One candidate at a time, calculations with PBEsol in VASP 6.6.1 determine the formation energy until one of 10 crystals that contain sulfur gives -0.61 eV/atom within 0.02 eV/atom. The candidates and their known mean atomic masses are as follows.

| candidate | mean atomic mass (u) |
|---|---|
| Hg5Te4S (R3m) | 154.54 |
| Zn2Hg2SeS3 (P3m1) | 88.39 |
| Zn5Te2SeS2 (R3m) | 72.52 |
| TiCrAgS4 (Imma) | 48.00 |
| Cd2Hg2SeS3 (Cm) | 100.14 |
| SnPb4Se2S3 (I4mm) | 120.16 |
| LiGaS2 (P-3m1) | 35.20 |
| Zn3Cd5Se4S4 (Cm) | 75.14 |
| CdHg2SnTeS3 (I4/mmm) | 107.01 |
| TaCuS3 (Pnma) | 68.14 |

For crystals that contain sulfur, earlier results link a higher mean atomic mass to a higher formation energy in most cases. The choice of the next candidate follows this trend.

A calculation for LiGaS2, the first candidate, gives a formation energy of -0.93 eV/atom.

The result falls short of the target. The search moves to a higher mean atomic mass and takes Zn3Cd5Se4S4 (75.14 u), which gives -0.61 eV/atom.

This matches the target of -0.61 eV/atom, and the search ends after two runs.